Search of crystals of space group Imm2 that contain phosphorus for a wanted minimum direct gap

A crystal with a minimum direct gap of 0.30 eV, within 0.04 eV, was sought among 9 crystals of space group Imm2 that contain phosphorus. The minimum direct gap was calculated for one candidate after another with PBE+D3(BJ) in CP2K 2026.2. Listed below is the volume per atom of each candidate, taken from earlier calculations.

```
candidate  volume per atom (Å³)
In5AsP4                  26.392
Ga3AsP2                  21.199
AlGaInP3                 21.992
Ga3SbP2                  22.964
AlB7P8                   16.270
B3SbP2                   13.322
Al5AsP4                  20.762
GaIn2AsP2                24.824
Al3SbP2                  22.910
```

For crystals of space group Imm2 that contain phosphorus, a larger volume per atom has been found in earlier results to go mostly with a smaller minimum direct gap. The choice was guided by this. The first calculation was done for AlB7P8 and gave a minimum direct gap of 0.51 eV. Too high a result was obtained, and the next candidate, Al5AsP4, was picked for its larger volume per atom of 20.762 Å³. Its result is 1.47 eV. Against the rule of thumb, Al5AsP4 took the result further from the target. Evidently the volume per atom is not the only thing that matters, and the search went on. To bring the result down, In5AsP4 was taken next, as its volume per atom of 26.392 Å³ is larger. It gave 0.30 eV. After three runs, In5AsP4 was found to meet the target, with 0.30 eV.